We want to find the strain along the line at right angles to a shortest lattice vector under uniaxial stress at which GaS (single layer) has a film height of 4.631 Å, allowing 0.004 Å either way. Each run is a calculation with PBE in GPAW. Runs are available at 0, +1.5, +3 and +6 % and at no other settings.

The first run, at +6 %, gives 4.583 Å. The value from the first run, made at the end of the range, is too low. The remaining settings all lie on one side, so +3 % comes next. It yields 4.629 Å. We are now close enough to the target of 4.631 Å, and the search is complete after two runs.